We search 13 crystals that contain gallium for a crystal whose maximum zone-centre phonon frequency without LO shift is 281 cm⁻¹ to within 20 cm⁻¹. Each candidate is calculated separately with MACE-MPA-0, using MACE.

Earlier calculations provide the volume per atom of all candidates, listed here.

| candidate | structure | volume per atom (Å³) |
|---|---|---|
| GaIn4Sb4As | Cm | 33.4 |
| Li2GaPt | F-43m | 14.0 |
| Al2GaAsP2 | Imm2 | 21.6 |
| Y3Sc2GaN6 | C2/m | 13.0 |
| AlGaSe3 | R-3 | 22.0 |
| BaGaBO4 | Pnma | 13.1 |
| GaFe3O6 | R3 | 10.6 |
| Ga4InAs5 | R3m | 24.9 |
| Cs2GaAuI6 | P4/mmm | 41.6 |
| GaIn3As4 | R3m | 28.3 |
| Ga2Fe3Co3Ag2 | P4mm | 13.6 |
| AlGaS3 | R-3 | 18.3 |
| Ga2In5Sb7 | R3m | 34.3 |

We can use a trend from earlier results for crystals that contain gallium: those with a larger volume per atom mostly show a lower maximum zone-centre phonon frequency without LO shift.

1. The search begins with GaFe3O6, for which the maximum zone-centre phonon frequency without LO shift is 543 cm⁻¹.
2. The result lies above the target, so we pick AlGaS3, whose volume per atom of 18.3 Å³ is larger. Its result is 353 cm⁻¹.
3. We next take Al2GaAsP2, whose volume per atom of 21.6 Å³ is closest to the linear estimate of 21.2 Å³ from the last two results. It gives 415 cm⁻¹.
4. Contrary to the rule of thumb, Al2GaAsP2 takes us away from the target. More than the volume per atom is at play, so the search continues. Since the result is above the target, the next candidate should have a larger volume per atom. We choose Ga4InAs5 (24.9 Å³), which gives 250 cm⁻¹.
5. A linear estimate from the last two results places the target near a volume per atom of 24.3 Å³. The nearest remaining candidate is AlGaSe3 (22.0 Å³), which yields 268 cm⁻¹.

That is within the tolerance, so the search ends with this crystal.